## A search of crystals of four elements for a prescribed band gap

Among 13 crystals of four elements, we seek a crystal whose band gap equals 1.489 eV to within 0.100 eV. Candidates are calculated one after the other with PBEsol, using Quantum ESPRESSO 7.5. Structural relaxation preceded the calculations and was carried out with PBE. The following table lists the candidates together with the mean atomic mass of each, already known.

| candidate | structure | mean atomic mass (u) |
|---|---|---|
| GaIn2SbP2 | P3m1 | 80.51 |
| MgMoPb2O6 | I4/m | 63.06 |
| Hf2TiWN4 | P2/m | 80.59 |
| ScGaInN3 | Cm | 45.25 |
| BaTi2PbO6 | Imm2 | 53.63 |
| ZrHfCo4Si4 | Cmmm | 61.78 |
| BaZr2PbO6 | Pmm2 | 62.30 |
| Zn3Cd3Te2C2 | Cmm2 | 81.26 |
| KNa2SbCl6 | P4/m | 41.95 |
| Cs2Li2SiO4 | P-1 | 41.31 |
| Sc2AlInN4 | P3m1 | 35.97 |
| Zr2NbCN2 | I4mm | 52.56 |
| AlGa3InN5 | P1 | 42.10 |

For crystals of four elements, previous calculations indicate that the band gap is mostly smaller where the mean atomic mass is higher. The candidates are selected on this basis.

For BaZr2PbO6, the first candidate, the calculation gives 3.277 eV. Too high a result calls for a higher mean atomic mass. The candidate Zn3Cd3Te2C2, at 81.26 u, gives 0.000 eV. Too low a result calls for a lower mean atomic mass. The candidate MgMoPb2O6, at 63.06 u, gives 1.491 eV. This is the crystal that was looked for, and the search stops here.